Searching among crystals of three elements for a chosen net spin moment per atom

Calculations with vdW-DF-C09 in SIESTA 5.4.2 are made one candidate at a time, to find which of 11 crystals of three elements has a net spin moment per atom of 1.01 μB, within 0.04 μB. The table below lists the mean nearest-neighbour distance of each candidate, taken from earlier calculations.

| candidate | mean nearest-neighbour distance (Å) |
|---|---|
| Ti3CrN4 (Pm-3m) | 2.0947 |
| Co2NiIr (Pmm2) | 2.4968 |
| BiFeO3 (R3c) | 2.0296 |
| NbMoO5 (Amm2) | 1.8995 |
| VFeO4 (Cmmm) | 1.8716 |
| Zn5CuO6 (P3m1) | 1.9642 |
| CaIr2O6 (P-31m) | 2.0050 |
| MnAlNi2 (Heusler) | 2.4794 |
| MgCr2O4 (Cmcm) | 1.9713 |
| NbMnO4 (I-4m2) | 1.9825 |
| MnGa2Hg2 (Fmmm) | 2.4914 |

A useful pattern holds for crystals of three elements in earlier results: a larger mean nearest-neighbour distance mostly comes with a larger net spin moment per atom.

First up is VFeO4, with a result of 0.00 μB.

Below the target, then. Next in line is MnGa2Hg2, chosen for its larger mean nearest-neighbour distance of 2.4914 Å, and it gives 0.20 μB.

To bring the value up, a crystal with a larger mean nearest-neighbour distance is chosen: Co2NiIr, at 2.4968 Å. It gives 1.03 μB.

This is the crystal the search was looking for, found after three runs.